We want to find the thickness of a film with (001) faces at which AlN (rock salt) has an ionisation energy of 5.003 eV, give or take 0.007 eV. To get there, we run r2SCAN in VASP. The runs are limited to 6.1, 10.1, 14.2 and 18.2 Å, with nothing in between.

The first run, at 14.2 Å, gives 4.887 eV.

We're under the target. To see which way things go, we try 10.1 Å, and that gives 4.926 eV.

Good direction, so we keep going to 6.1 Å, which gives 5.006 eV.

That lands inside the tolerance around the target of 5.003 eV, so we stop.